I want to know at which strain along [001] under uniaxial stress the density of Zr2Hf3TiN6 (C2/m) reaches 10.28 g/cm³, within 0.01 g/cm³. I answer this with r2SCAN calculations in VASP. The available runs cover 0, +1.2, +2.4 and +3.6 % and nothing in between.

Starting at +1.2 %, I obtain 10.22 g/cm³. At this point the value was too low, and it is known that stretching a crystal usually lowers its density. Following that, I tried 0 %, which gave 10.28 g/cm³. This lies close enough to the target of 10.28 g/cm³, and I stopped after two runs.